Question: at what pressure does the electronic permittivity of MgTe (wurtzite) reach 5.490, within 0.004? I answered this with PBE calculations in VASP 6.6.1. Only 0, 1.5, 3 and 6 GPa can be run, and nothing in between.

A first run at 0 GPa yields 5.481. Too low at the extreme setting means the remaining settings are all on one side. The next run uses 3 GPa and returns 5.511. Fitting a line through the last two results puts the target near 0.9 GPa. I ran the nearest setting, 1.5 GPa: 5.492. The target was 5.490, and this result is within the tolerance, which ends the search.